Aim: the biaxial strain in the (001) plane that brings the volume per atom of VBe12 (I4/mmm) to 8.25 Å³, within 0.01 Å³. Method: PET-OMat-S in UPET. I can run the calculations only at the following settings: -1, -0.5, 0, +0.5 and +1 %.

My first calculation is at −1 %, with a result of 8.18 Å³. So far the value is too low. It is known that stretching a crystal usually gives it more volume. I therefore choose 0 % as the next setting and obtain 8.32 Å³. A straight line through the last two runs reaches the target at about −0.50 %. The nearest available setting is −0.5 %, which gives 8.25 Å³. That meets the target of 8.25 Å³ within the tolerance, and the search ends after three runs.